Goal: a formation energy of −3.0405 eV/atom, within 0.1000 eV/atom, among 15 crystals of space group Pmm2. Candidates are run singly with r2SCAN in the unnamed code. The mean nearest-neighbour distance of each candidate is known from earlier calculations and is listed below.

| candidate | mean nearest-neighbour distance (Å) |
|---|---|
| ZrTiNb2Si4 | 2.6075 |
| KLaTi2O6 | 2.0788 |
| MnFe2Ni6Pt3 | 2.5701 |
| ZrTiSn2O6 | 1.9904 |
| ZrTiV2Si4 | 2.5150 |
| ZrHfTi2S8 | 2.4113 |
| ZrWSiGe | 2.5591 |
| MnCd3Se4 | 2.5965 |
| In2NiCuAg4 | 2.7793 |
| ZrHfPb2O6 | 2.1340 |
| Ta2WMoP4 | 2.4846 |
| CaTi2PbO6 | 1.9599 |
| SrCaTiSnO6 | 2.0518 |
| W2SiC | 2.2821 |
| Al3In3Sb5As | 2.6798 |

Earlier results for crystals of space group Pmm2 show that those with a larger mean nearest-neighbour distance mostly have a higher formation energy. This guides the choice of the next candidate.

1. SrCaTiSnO6 is calculated first and gives −2.9076 eV/atom.
2. The value is too high. ZrTiSn2O6, whose mean nearest-neighbour distance is smaller at 1.9904 Å, gives −2.5247 eV/atom.
3. For ZrTiSn2O6, the result departs from the target despite its mean nearest-neighbour distance. The search goes on. To bring the value down, CaTi2PbO6 (mean nearest-neighbour distance 1.9599 Å, so smaller) is tried: −2.9815 eV/atom.

That meets the target within the tolerance. This crystal is the one sought, and the search ends here.